# The strain along [001] under uniaxial stress that brings InBN2 (P-4m2) to a chosen minimum direct gap

At what strain along [001] under uniaxial stress does the minimum direct gap of InBN2 (P-4m2) reach 0.54 eV, within 0.02 eV? Calculations with WC in FLEUR answer the question. Before these calculations, the structures had already been relaxed with r2SCAN. The calculations could be run only at -1.5, 0, +1.5 and +3 %.

A first run at 0 % returns 0.77 eV.

So far the value is too high. To learn which way to move, we also run at -1.5 %. That gives 0.87 eV.

By a linear estimate, the target lies near +3.5 %. The next run uses the closest setting, +3 %. It returns 0.54 eV.

That counts as a match for 0.54 eV. The search stops after three runs.